Among 10 crystals of four elements, one with an effective electron mass of 0.217 mₑ, within 0.020 mₑ, is to be found. Candidates are calculated one by one with HSE06 in the unnamed code. The table below lists the band gap for each candidate, taken from earlier calculations.

| candidate | structure | band gap (eV) |
|---|---|---|
| GaInCdTe4 | I-4 | 1.80 |
| Ba2TaGaO6 | Fm-3m | 5.58 |
| GaAgHg2Te4 | I-42m | 0.56 |
| HfZnCu2S4 | I-42m | 2.39 |
| In2Cu2Te3S | C2 | 1.02 |
| Ga4GeSb2Se | I-42m | 0.63 |
| MgBeGe2As4 | I-4 | 1.27 |
| ZnCd3Hg2O6 | Cm | 1.47 |
| Al3AgAs2Te2 | P-4m2 | 1.57 |
| Si2Ge3SnN8 | Pm | 3.79 |

We can be guided by a trend seen before in crystals of four elements: those with a larger band gap mostly have a larger effective electron mass.

1. The first candidate is Ba2TaGaO6, and its effective electron mass comes out as 1.091 mₑ.
2. This is too high, so we turn to a crystal with a smaller band gap: ZnCd3Hg2O6, with 1.47 eV. It gives 0.225 mₑ.

We have found the crystal we were looking for, which ends the search.